Among 12 crystals of space group P3m1 that contain selenium, the one with a density of 6.19 g/cm³, within 0.10 g/cm³, is sought. Candidates are calculated one after another with optB88-vdW, using CP2K 2026.2.

The table below lists each candidate together with its mean atomic mass, which is already known.

| candidate | mean atomic mass (u) |
|---|---|
| Zr2WSnSe8 | 93 |
| NbWTe2Se2 | 115 |
| Cd6Te3Se2S | 104 |
| TiSeS | 53 |
| Mo2TeSe | 100 |
| Zn3Cd3Se5S | 80 |
| Mo4TeSe4S3 | 77 |
| TaWTe2Se2 | 130 |
| Sc6TeSe5 | 66 |
| HfSnSe2S2 | 87 |
| Sc2TeSe | 74 |
| TiSnSeS3 | 57 |

The choice was guided by a trend found in earlier results for crystals of space group P3m1 that contain selenium: where the mean atomic mass is higher, the density is mostly higher as well.

The first calculation, for HfSnSe2S2, yields a density of 5.78 g/cm³.

Since the result is too low, Zr2WSnSe8 is chosen next for its higher mean atomic mass of 93 u. Its calculated value is 6.15 g/cm³.

Its value lies within the tolerance, and it is thus the crystal sought.